Target: a strain normal to the plane of 0.916 % for CaO (rock salt), within 0.090 %, set by biaxial strain in the (111) plane. Runs use N12 in VASP. Calculations are available only at -1.6, -0.8, +0.8 and +1.6 %.

The search begins at −0.8 %, giving 0.457 %. Because a crystal that is stretched in a plane usually gets thinner across it, a value that is too low calls for a move to −1.6 %. That setting gives 0.913 %. The result is within the tolerance, so the search stops here, after two runs.